**Search among crystals of four elements for a target band gap**

Search over 14 crystals of four elements for a band gap of 1.0 eV, within 0.1 eV. Method: PBEsol. Program: PySCF. One candidate per run. The calculations use structures relaxed beforehand with PBE.

The mean atomic mass of each candidate is already known:

| candidate | structure | mean atomic mass (u) |
|---|---|---|
| GaInAsP | P3m1 | 73 |
| ScAl2InO6 | P-3m1 | 31 |
| Sr2TiPbO6 | P4/mmm | 53 |
| AlGaIn2As4 | Pmm2 | 78 |
| Cs2KScH6 | Fm-3m | 36 |
| Ca2ZrHfS6 | R3 | 54 |
| Al5SbAs3P | Imm2 | 51 |
| AlGaBN3 | P3m1 | 25 |
| AlBSbAs | R3m | 59 |
| ZrTiPb2O6 | P4/mmm | 65 |
| GdAgHgPt | F-43m | 165 |
| Sr2ZrTiO6 | P4mm | 41 |
| AlInB2N4 | P-4m2 | 27 |
| Sr2TaAlO6 | Fm-3m | 48 |

For crystals of four elements, earlier results indicate that the band gap is mostly smaller where the mean atomic mass is higher. The search uses this to decide which candidate to try.

The first candidate is AlInB2N4. Its band gap is 1.7 eV. Too high. Next is a crystal with a higher mean atomic mass, Sr2TaAlO6 at 48 u. Result: 3.5 eV. For Sr2TaAlO6, the value moved the wrong way. The mean atomic mass is not the only factor. The search goes on. To come down, the next choice is GdAgHgPt, whose mean atomic mass of 165 u is higher. It gives 0.0 eV. That is too low. So the next candidate has a lower mean atomic mass: AlGaIn2As4, with 78 u. It gives 0.0 eV. Too low, so the search moves to a lower mean atomic mass. Al5SbAs3P has 51 u and gives 1.0 eV. This is the one that was looked for, with the target of 1.0 eV met.